A target volume per atom among crystals that contain indium

Calculations with rSCAN in VASP 6.6.1 are run on one candidate at a time to find which of 12 crystals that contain indium has a volume per atom of 12.522 Å³, within 0.600 Å³. Listed below is the mean atomic mass of each candidate, known beforehand.

```
candidate   structure  mean atomic mass (u)
In2CO3       P6_3/mcm                  48.3
In3As2P          P3m1                  87.5
InN         rock salt                  64.4
In2B3Sb4P         R3m                  78.0
In3Ag2Sn         C2/m                 113.2
InBP2           P-4m2                  46.9
InP          wurtzite                  72.9
LaInO3           P3m1                  60.3
In2TeS           Fmmm                  97.3
Ti2InN            R3m                  56.1
Sc2GaInO6       P-6m2                  37.0
La2InAu2Ge       P3m1                 143.2
```

Earlier results suggest that, within crystals that contain indium, the volume per atom is mostly larger where the mean atomic mass is higher. This informs the next choice.

The first candidate is La2InAu2Ge, with a volume per atom of 25.263 Å³. The last result is too high, so a crystal with a lower mean atomic mass comes next: In2B3Sb4P, at 78.0 u. It gives 22.177 Å³. That is too high. The next candidate has a lower mean atomic mass: Sc2GaInO6 (37.0 u), which gives 12.016 Å³. Close enough to 12.522 Å³, so this crystal is the one looked for.